Target: a density of 5.09 g/cm³ for SrCrO2 (P4/mmm), within 0.01 g/cm³. Calculations with optPBE-vdW in VASP search over biaxial strain in the (100) plane. Runs can be made at -1, 0, +1 and +2 % and at no other settings.

A first calculation at 0 % yields 5.18 g/cm³. Because stretching a crystal usually lowers its density, a value that is too high points to +2 %. That setting gives 5.01 g/cm³. A straight line through the last two runs reaches the target at about +1.1 %. The nearest available setting, +1 %, gives 5.09 g/cm³. This is within tolerance of the target, 5.09 g/cm³, and the search ends after three runs.